The aim is to find the pressure at which Ba2ZrSnO6 (Fm-3m) reaches a band gap of 5.112 eV, to within 0.020 eV. We use r2SCAN calculations, run in the unnamed plane-wave code. The workflow supports runs at 0, 1.5, 3 and 4.5 GPa and at no other settings.

We start at 0 GPa, which gives 4.790 eV. A first run at the outermost setting gave a value that was too low. The only way to go from there is toward the other end, so we tried 1.5 GPa next and got 4.901 eV.

A straight line through the last two runs reaches the target at about 4.4 GPa. The nearest available setting is 4.5 GPa, which gives 5.115 eV. With that, the result is within the tolerance and the search is done.

Here is a summary of all the runs above, listed in the order we ran them.

| pressure (GPa) | band gap (eV) |
|---|---|
| 0 | 4.790 |
| 1.5 | 4.901 |
| 4.5 | 5.115 |